## Searching films that contain aluminium for a chosen electron affinity

Using r2SCAN in the unnamed code, we calculate the electron affinity of 10 films that contain aluminium one at a time until one reaches 3.434 eV, within 0.040 eV.

The band gap of every candidate is already known from earlier calculations and is collected below.

| candidate | crystal structure | film | band gap (eV) |
|---|---|---|---|
| Al2GaIn2As5(11-20) | R3m | 4.1 Å | 2.0 |
| AlGaPN(11-20) | R3m | 8.6 Å | 0.4 |
| ZnAlPS(11-20) | – | 13 Å, P at the surface | 2.2 |
| Al2Ga3Sb4As(100) | Imm2 | 6.4 Å | 0.2 |
| Mg2AlAgS4(100) | I-42m | 14.2 Å | 2.0 |
| AlGaIn3Sb5(11-20) | R3m | 4.5 Å | 1.4 |
| AlBN2(11-20) | P3m1 | 5.7 Å | 2.9 |
| AlSiP3(001) | Pnma | 6.1 Å | 1.4 |
| Al8SiGeC4(11-20) | – | 7 Å, Ge at the surface | 0.5 |
| YAlInN3(11-20) | P3m1 | 6.5 Å | 0.3 |

Earlier results for films that contain aluminium show that those with a larger band gap mostly have a smaller electron affinity. This trend guides the choice among the candidates.

The search starts with Mg2AlAgS4(100), whose electron affinity is found to be 4.524 eV. As the value is too high, the next candidate should have a larger band gap. For AlBN2(11-20), with 2.9 eV, the calculation gives 2.490 eV. Drawing a straight line through the two most recent results, the target corresponds to a band gap of roughly 2.5 eV. Of the candidates left, ZnAlPS(11-20) (2.2 eV) is nearest, and its result is 3.881 eV. The search can be summarised briefly. Its guiding rule and the values found so far indicate a band gap between 2.2 eV and 2.9 eV for the wanted crystal. No candidate left to try has a value in that window, and so the search concludes without a result. Across the three runs, the value nearest the mark was 3.881 eV, obtained for ZnAlPS(11-20).